### Films with (11-20) faces: looking for a chosen ionisation energy

Using PBE in SIESTA 5.4.2, we go through 12 films with (11-20) faces one by one, looking for an ionisation energy of 4.5 eV within 0.1 eV. All calculations start from structures relaxed with r2SCAN. We already have the band gap for all candidates from earlier calculations. Here they are:

```json
[
  {"candidate": "Ba2PCl(11-20)", "crystal structure": "R-3m", "film": "6.9 Å", "band gap (eV)": 0.61},
  {"candidate": "Rb2PdC2(11-20)", "crystal structure": "P-3m1", "film": "8.0 Å", "band gap (eV)": 1.05},
  {"candidate": "CsGeCl3(11-20)", "crystal structure": "R3m", "film": "11.6 Å", "band gap (eV)": 2.76},
  {"candidate": "KYS2(11-20)", "crystal structure": "R-3m", "film": "4.1 Å", "band gap (eV)": 3.13},
  {"candidate": "InP(11-20)", "crystal structure": "wurtzite", "film": "6.3 Å", "band gap (eV)": 1.35},
  {"candidate": "AlInP2(11-20)", "crystal structure": "R3m", "film": "4.0 Å", "band gap (eV)": 2.15},
  {"candidate": "ZnCdSeS(11-20)", "crystal structure": "R3m", "film": "4.0 Å", "band gap (eV)": 2.59},
  {"candidate": "Si3Sn(11-20)", "crystal structure": "P3m1", "film": "10.0 Å, H-capped", "band gap (eV)": 1.17},
  {"candidate": "Na2PtC2(11-20)", "crystal structure": "P-3m1", "film": "4.5 Å", "band gap (eV)": 0.91},
  {"candidate": "KNO3(11-20)", "crystal structure": "R3m", "film": "8.3 Å", "band gap (eV)": 2.98},
  {"candidate": "NaLuS2(11-20)", "crystal structure": "R-3m", "film": "7.7 Å", "band gap (eV)": 2.51},
  {"candidate": "SnPbSe2(11-20)", "crystal structure": "R-3m", "film": "8.7 Å", "band gap (eV)": 0.98}
]
```

To pick the next candidate, it helps that in earlier results for films with (11-20) faces, those with a larger band gap mostly had a higher ionisation energy.

1. Our first calculation is for CsGeCl3(11-20) and gives 5.5 eV.
2. The result is too high, so the next band gap should be smaller. AlInP2(11-20) has 2.15 eV. It gives 5.7 eV.
3. The result for AlInP2(11-20) moved away from the target, against the rule of thumb, so the band gap is clearly not all that counts. We carry on with the search. Being too high, this points towards a smaller band gap. The candidate Si3Sn(11-20), with a band gap of 1.17 eV, gives 4.5 eV.

This is the crystal we were looking for, so the search stops here.